At which biaxial strain in the (0001) plane does the volume per atom of NbGeC2 (P3m1) come to 13.13 Å³, within 0.04 Å³? This is answered with calculations using r2SCAN in VASP. At settings other than -2, -1, 0, +1 and +2 %, no runs could be done.

We start at −1 %, which gives 12.96 Å³. Up to this point the value was too low. It is known that stretching a crystal usually gives it more volume, so the search moved to +1 % and obtained 13.34 Å³. The last two runs give a linear estimate of about −0.1 %. The nearest setting to this is 0 %, where the result is 13.15 Å³. The difference from the target is within the tolerance, and the search was complete after three runs.